## Matching a target transverse speed of sound among crystals of space group P4/mmm

The question was which of 12 crystals of space group P4/mmm had a transverse speed of sound of 1.69 km/s, within 0.07 km/s. The transverse speed of sound was calculated for one candidate at a time with MACE-MPA-0 in MACE 0.3.16. Values of volume per atom from earlier calculations were available for all candidates and are given below.

```
candidate   volume per atom (Å³)
Ti2SnPbO6                 12.424
Fe3Co2Ni                  11.709
Al2Pd9Ge                  15.132
NaNdBiI                   34.792
Ca2TiPbO6                 13.494
Cr2Fe2C                   10.639
BaEuO2                    19.541
Sr3HfSn2O9                13.959
TiTaW2                    16.582
VIr                       13.819
NdTiSO2                   15.108
CoMoSi4                   12.542
```

Among crystals of space group P4/mmm, a larger volume per atom had mostly gone with a lower transverse speed of sound in earlier results. The choice was guided by this.

First, VIr was taken, giving a transverse speed of sound of 2.83 km/s. The result was too high, so a crystal with a larger volume per atom was taken next: TiTaW2, whose volume per atom is 16.582 Å³. It gave 2.05 km/s. From the last two results, a straight line gave a volume per atom of about 17.857 Å³ for the target. BaEuO2, at 19.541 Å³, was the nearest remaining crystal and gave 2.58 km/s. BaEuO2 went against the expected trend, moving away from the target, which showed that more than the volume per atom mattered. Since the value exceeded the target, the next candidate was NaNdBiI, with a larger volume per atom of 34.792 Å³. Its result was 1.65 km/s. With this result the crystal sought was found, and no further candidates were calculated.